We are given 8 crystals with the zinc-blende structure. We look for one whose shear modulus equals 43.2 GPa to within 2.0 GPa. Each candidate is calculated separately with r2SCAN+D4 in VASP 6.6.1. We already know the mean nearest-neighbour distance for every candidate from earlier calculations. They are collected in the following table.

```
candidate  mean nearest-neighbour distance (Å)
AlP                                      2.362
ZnTe                                     2.636
MgSe                                     2.564
MgTe                                     2.787
InP                                      2.548
GaP                                      2.352
CdTe                                     2.828
BeTe                                     2.442
```

For crystals with the zinc-blende structure, earlier results link the mean nearest-neighbour distance to the shear modulus. A larger mean nearest-neighbour distance mostly comes with a lower shear modulus. The search follows this trend. A first calculation for ZnTe yields a shear modulus of 23.2 GPa. Too low. Next comes BeTe, with a smaller mean nearest-neighbour distance of 2.442 Å. It yields 43.1 GPa. The result agrees with the target 43.2 GPa within the tolerance. The search ends with this crystal after two runs.